Which of 10 crystals of two elements has a minimum direct gap of 2.016 eV, within 0.200 eV? Candidates are calculated one at a time with TPSS in Quantum ESPRESSO 7.5. All calculations use structures relaxed earlier with PBEsol.

The following table gives the mean atomic mass of every candidate, known in advance.

| candidate | structure | mean atomic mass (u) |
|---|---|---|
| LiF | rock salt | 12.97 |
| LiI | rock salt | 66.92 |
| NaH | rock salt | 12.00 |
| LiBr | rock salt | 43.42 |
| BaO | rock salt | 76.66 |
| Al2O3 | R-3 | 20.39 |
| CdS | zinc blende | 72.23 |
| LiCl | rock salt | 21.20 |
| SiO2 | I4_1/amd | 20.03 |
| HfO2 | P4_2/nmc | 70.16 |

Among crystals of two elements, earlier results show that a higher mean atomic mass mostly goes with a smaller minimum direct gap. This guides the choice of candidates.

LiF comes first and gives 9.522 eV.

Since the value is too high, the next candidate is BaO, whose mean atomic mass is higher (76.66 u). Result: 2.036 eV.

With this crystal the target 2.016 eV is met, and the search ends after two runs.